Adjusting the thickness of a film with (100) faces until Si2GeC (Pmn2_1) has the required surface energy

The question is which thickness of a film with (100) faces gives Si2GeC (Pmn2_1) a surface energy of 1.39 J/m², to within 0.02 J/m². I answered it with PBEsol calculations in GPAW. Runs are only available at 5, 6.7, 8.4 and 10.1 Å.

The first run, at 6.7 Å, gives 1.25 J/m². Too low. With one point the direction is unclear, so a second run at 10.1 Å gives 1.06 J/m². Wrong direction, so next is 5 Å on the other side: 1.39 J/m². That is close enough, so the search stops after three runs.